This section searches 15 crystals that contain gallium for one whose band gap equals 3.02 eV, allowing a deviation of 0.10 eV. Each candidate is calculated separately in VASP 6.6.1 with r2SCAN+rVV10. Prior to these calculations, the crystal structures were relaxed with PBE.

Each candidate is listed below together with its mean atomic mass, which is already known.

| candidate | structure | mean atomic mass (u) |
|---|---|---|
| Ga8As3P5 | Pm | 58.6 |
| YGaN2 | P3m1 | 46.7 |
| AlGaAsN | R3m | 46.4 |
| AlGaSbN | P3m1 | 58.1 |
| Ga3SbAsP | Imm2 | 72.8 |
| GaFe3O6 | R3 | 33.3 |
| Ga3In2As5 | R3m | 81.3 |
| Zr6Ga2Co | P-62m | 82.9 |
| Zr6Ga2Ag | P-62m | 88.3 |
| GaIn3Sb4 | P-43m | 112.7 |
| LiMg6GaO8 | P4/mmm | 21.9 |
| AlGaAsN | P3m1 | 46.4 |
| Al2GaInO6 | R3 | 33.5 |
| Ga3Sb2P | I-4m2 | 80.6 |
| GaInO3 | P6_3/mmc | 46.5 |

Earlier results for crystals that contain gallium show that those with a higher mean atomic mass mostly have a smaller band gap. This tendency guides the choice of candidates here.

For AlGaAsN (P3m1), the first crystal considered, the band gap comes out as 0.00 eV.

To raise the result, a candidate with a lower mean atomic mass is selected, namely LiMg6GaO8 (21.9 u). It yields 3.03 eV.

This crystal is therefore the one that was sought, and the search ends after two runs.